Matching a target effective hole mass within a set of crystals of space group P31m

Search among 10 crystals of space group P31m for an effective hole mass of 0.46 mₑ, within 0.04 mₑ. Method: PBEsol in VASP, one candidate per run.

The band gap of each candidate is known from earlier calculations:

| candidate | band gap (eV) |
|---|---|
| Mg6Te5Se | 2.265 |
| Zn6Te3Se2S | 0.397 |
| Mg3Zn2CdSe3S3 | 1.733 |
| Mg3SeS2 | 3.000 |
| MgZn2Cd3Te6 | 1.052 |
| Cd6TeS5 | 0.878 |
| SiGe5Sn3C9 | 1.117 |
| Mg5ZnO6 | 2.914 |
| MgZn3Cd2S6 | 1.743 |
| Cs4Au6S5 | 2.232 |

Earlier results for crystals of space group P31m show that those with a larger band gap mostly have a larger effective hole mass. This guides the choice of candidates.

1. The search begins with MgZn2Cd3Te6, which gives 0.23 mₑ.
2. That is too low. Next comes a crystal with a larger band gap: SiGe5Sn3C9, at 1.117 eV. It gives 0.37 mₑ.
3. Below target. Mg3Zn2CdSe3S3, whose band gap is larger at 1.733 eV, gives 0.34 mₑ.
4. The result for Mg3Zn2CdSe3S3 moved away from the target, against the rule of thumb. Band gap is not all that counts. The search continues. Since the value falls short, I move to a larger band gap and choose MgZn3Cd2S6 (1.743 eV). The result is 0.46 mₑ.

This crystal satisfies the search for 0.46 mₑ. Total: four runs.